## Selecting films with (001) faces by ionisation energy

Goal: find, among 10 films with (001) faces, a crystal whose ionisation energy is within 0.1 eV of 7.2 eV. The ionisation energy of each candidate is calculated separately with RPBE in SIESTA. The structures had been relaxed with PBE before these calculations. Values of band gap from earlier calculations are available for all candidates and are shown in the following table.

```
candidate,crystal structure,film,band gap (eV)
Ag2Te(001),P2_1/c,7.7 Å,0.6
ScTaO4(001),P2/c,10.3 Å,3.3
MoPbO4(001),I4_1/a,6.2 Å,3.1
ScAlO3(001),C2/m,6.4 Å,3.9
CaSe(001),rock salt,17.9 Å,2.4
HfSiO4(001),I4_1/a,5.3 Å,4.5
MgTi2O5(001),Cmcm,15.2 Å,2.1
Ag2CO3(001),P2_1/m,15.0 Å,0.9
Sc2AlN3(001),I4/mmm,6.5 Å,0.8
SrZrO3(001),Pnma,8.7 Å,3.5
```

The search draws on a trend seen earlier for films with (001) faces: a larger band gap mostly comes with a higher ionisation energy.

We start with SrZrO3(001): 5.3 eV.

That is too low, so a crystal with a larger band gap comes next: HfSiO4(001), with a band gap of 4.5 eV. It gives 7.1 eV.

This crystal meets the target of 7.2 eV, and the search stops here.